The volume per atom of PtSi (Pnma) depends on the strain along [001] under uniaxial stress. Using PBEsol in VASP 6.6.1, we search for the setting that brings it to 14.93 Å³, within 0.01 Å³. Only the settings 0, +1, +2 and +3 % can be used in the calculations.

At 0 %, the calculation yields 14.89 Å³. Because the current value is too low and stretching a crystal usually gives it more volume, the setting is moved accordingly. The run at +2 % gives 14.98 Å³. According to a straight line through the last two points, the target lies at roughly +0.9 %. At +1 %, the nearest available setting, the value is 14.94 Å³. Since this is within the tolerance, the search is complete.